We look for a crystal among 11 crystals of space group P4/mmm with an elastic constant C33 of 371.3 GPa. A deviation of up to 10.0 GPa is accepted. Each candidate is calculated separately with UPET 0.3.1 at the PET-OMAD-S level. For each candidate, the volume per atom is known from earlier calculations. The table lists these values.

```
candidate	volume per atom (Å³)
CaLaSn6	26.159
RbZn4As3	21.734
ScGaN2	10.438
Sc5GaAs6	19.855
ScInN2	11.914
Al2CuRh	12.993
NaPb	27.378
AlCuPt2	13.596
Ti2TaAl5	15.719
Be2PtRu	10.799
TiRu6Mo	13.787
```

We pick candidates using earlier results for crystals of space group P4/mmm. In that group, a larger volume per atom mostly means a lower elastic constant C33.

The first candidate is Al2CuRh. Its elastic constant C33 comes out as 178.0 GPa.

The result is below the target. The next candidate should have a smaller volume per atom. We take Be2PtRu, whose volume per atom is 10.799 Å³, and get 356.8 GPa.

From a linear estimate, the target sits at a volume per atom of about 10.621 Å³. ScGaN2 (10.438 Å³) is the closest candidate left. We get 363.8 GPa.

The result is close enough to the target. So this crystal is the one we wanted.